**Identifying, among crystals that contain samarium, a crystal of given elastic constant C33**

Which of 10 crystals that contain samarium has an elastic constant C33 of 195.62 GPa, within 6.00 GPa, is determined by calculating the elastic constant C33 of one candidate at a time with PET-OMat-S in UPET.

The volume per atom of each candidate is known from earlier calculations and is listed below.

```
candidate,structure,volume per atom (Å³)
LaSmSb2Te2,P4mm,30.43
Sm2AgAuSb4,P-4m2,25.16
CaSm,P4/mmm,36.66
SmInRh2Bi,I4mm,23.01
SmBiTe,P4/nmm,31.27
SmCoPF,P4/nmm,14.52
NaSmS2,P4/mmm,23.06
SmNi2Si3,P6/mmm,14.51
SmTi2AlN,P4/mmm,17.21
NaSmNi4Si2,P-6m2,16.94
```

Earlier results for crystals that contain samarium show that those with a larger volume per atom mostly have a lower elastic constant C33. This guides the choice of candidates. The search begins with SmBiTe, which gives 82.74 GPa. Since the value falls short of the target, the search moves to a smaller volume per atom and takes SmInRh2Bi (23.01 Å³). Its result is 104.01 GPa. As the result lies below the target, SmCoPF is chosen next for its smaller volume per atom of 14.52 Å³. It yields 196.44 GPa. The value is within the tolerance of the target, so this is the crystal that was looked for, and three runs were needed.